**Search over strain along [11-20] under uniaxial stress for a target band gap of WMoTe3S (P3m1)**

For WMoTe3S (P3m1), the strain along [11-20] under uniaxial stress is varied until the band gap comes to 0.274 eV, within 0.007 eV. The calculations use LDA in GPAW 26.7.0. All calculations start from structures previously relaxed with rev-vdW-DF2. Calculations are limited to -2, -1, 0, +1 and +2 %.

Run 1, at 0 %: 0.408 eV. Since one run cannot show the direction, and the value is above the target, the next run is at -1 %. It yields 0.409 eV. The last step went in the wrong direction, so the next run is at +2 %, on the other side. It gives 0.276 eV. That meets the target of 0.274 eV. Search complete.